# The shear strain between [1-100] and [11-20] needed for a given band gap of Zr2Hf3S10 (P-3m1)

This section finds the shear strain between [1-100] and [11-20] at which the band gap of Zr2Hf3S10 (P-3m1) comes to 0.657 eV, within 0.004 eV, using calculations with PBE+D3(BJ) in GPAW. Calculations are available only at 0, +1.5, +3 and +4.5 %.

At +1.5 %, the first calculation gives 0.683 eV. This is above the target. One run does not show which way to go, so a second run is made at +4.5 %. It gives 0.626 eV. On a straight line through the last two runs, the target falls at roughly +2.9 %. The next run is therefore at +3 %, which gives 0.656 eV. The result is within the tolerance, and with that the search is complete after three runs.